Among 10 crystals of space group Cm that contain nitrogen, one with a minimum direct gap within 0.030 eV of 0.750 eV is sought. Calculations are performed with PBE in VASP for a single candidate at a time. For each candidate, the formation energy is available from earlier calculations. The values are as follows.

| candidate | formation energy (eV/atom) |
|---|---|
| YSc2AlN4 | −1.55 |
| Al2B3P2N3 | −0.56 |
| Sc2AlInN4 | −1.07 |
| ScAl4InN6 | −0.93 |
| Al5GaP5N | −0.57 |
| Sc2InBN4 | −0.77 |
| Sc4GaB2N7 | −1.05 |
| YScIn2N4 | −0.73 |
| ScIn5N6 | −0.19 |
| Al2Ga3In3N8 | −0.41 |

The choice of candidates is guided by earlier results for crystals of space group Cm that contain nitrogen, in which a higher formation energy mostly accompanies a smaller minimum direct gap.

Starting with Al2B3P2N3, one obtains a minimum direct gap of 1.565 eV.

This is too high, so a crystal with a higher formation energy is taken next. The choice is ScIn5N6, with a formation energy of −0.19 eV/atom, and it gives 0.380 eV.

A linear estimate from the last two results places the target near a formation energy of −0.31 eV/atom. The nearest remaining candidate is Al2Ga3In3N8, with −0.41 eV/atom, which yields 0.753 eV.

This crystal therefore meets the target of 0.750 eV, and the search concludes after three runs.